## Searching crystals of space group P3m1 for a target minimum direct gap

The aim is to find, among 15 crystals of space group P3m1, a crystal whose minimum direct gap comes to 1.70 eV within 0.07 eV. The minimum direct gap of one candidate at a time is calculated with PBE+D4 in CP2K. The calculations start from crystal structures that had previously been relaxed with PBEsol.

For every candidate, the mean atomic mass is known in advance and is listed in the following table.

| candidate | mean atomic mass (u) |
|---|---|
| MgZnCd2O4 | 47 |
| ZnHgS2 | 83 |
| KLuCdH6 | 37 |
| Mg3Zn5SeS7 | 44 |
| Zn2HgTe3 | 119 |
| GaIn5P6 | 69 |
| Zn2SeS | 60 |
| GaBP2 | 36 |
| Mg3Te2S | 60 |
| Mg2HgTe3 | 105 |
| KLuMgH6 | 27 |
| Ga2AsP | 61 |
| Al3Ga2InN6 | 35 |
| GaAlN2 | 31 |
| MgZnCd2Se4 | 79 |

Earlier results for crystals of space group P3m1 show that those with a higher mean atomic mass mostly have a smaller minimum direct gap, and this guided the choice of candidates.

The search starts with MgZnCd2O4, whose minimum direct gap comes out at 0.36 eV.

To bring the value up, the search turns to KLuMgH6, which has a lower mean atomic mass of 27 u. Its result is 2.04 eV.

Drawing a straight line through the two most recent results places the target near a mean atomic mass of 31 u. The nearest remaining candidate is GaAlN2 (31 u), which yields 2.89 eV.

With GaAlN2, the result moved the wrong way despite the rule of thumb, so other factors besides the mean atomic mass play a part. The search is continued. Being above the target, this calls for a higher mean atomic mass. The next candidate is therefore Mg3Zn5SeS7, whose mean atomic mass of 44 u leads to 1.73 eV.

That result matches the target of 1.70 eV, so this crystal is the one that was sought.